### Target electron affinity for TlI (single layer): a search over the biaxial strain in its plane

I looked for the biaxial strain in its plane at which the electron affinity of TlI (single layer) reaches 2.17 eV, within 0.02 eV, by calculating it with LAK in VASP. Prior to these calculations, the crystal structures were relaxed with r2SCAN+rVV10. Only 0, +1.5, +3 and +6 % can be used as settings.

At +1.5 %, the first calculation yields 2.27 eV. This is above the target, and a single run does not show which way to go, so I made a second run at +3 %. It gives 2.37 eV. A linear estimate from the last two points gives about 0.0 %, so I chose the nearest available setting, 0 %. This yields 2.17 eV. This is within the tolerance of the target, so I stopped the search here.

Below, each run mentioned in the text appears in the order in which I performed it.

<table>
<tr><th>strain (%)</th><th>electron affinity (eV)</th></tr>
<tr><td>1.5</td><td>2.27</td></tr>
<tr><td>3</td><td>2.37</td></tr>
<tr><td>0</td><td>2.17</td></tr>
</table>